Finding the biaxial strain in the (001) plane that gives CaF2 (fluorite) a chosen static permittivity

At what biaxial strain in the (001) plane does the static permittivity of CaF2 (fluorite) come to 8.4, within 0.1? To answer this, we carried out PBE calculations with VASP. Runs could be performed only at -1, 0, +1 and +2 %.

The first run, at +1 %, gives 8.9. This lies above the target. To learn in which direction the value changes, a second run was made at +2 %, giving 9.4. Fitting a straight line to the last two points gives an estimate of about 0.0 %. The next run is at the nearest available setting, 0 %, and gives 8.4. The result falls within the tolerance, which completes the search after three runs.